This part concerns MgF2 (rutile). Using r2SCAN+D3(BJ) calculations in VASP, I search for the biaxial strain in the (001) plane at which its minimum direct gap is 8.39 eV, give or take 0.01 eV. Runs are possible only at -3, -2, -1 and 0 %, so the answer has to come from these settings.

At -2 % I get 8.32 eV. The value is too low so far. With only one point the direction is unknown, so next I calculated at 0 % and got 8.18 eV. A straight line through the last two runs reaches the target at about -3.0 %. The nearest available setting is -3 %, which gives 8.39 eV. Since this is within the tolerance, no further runs were needed.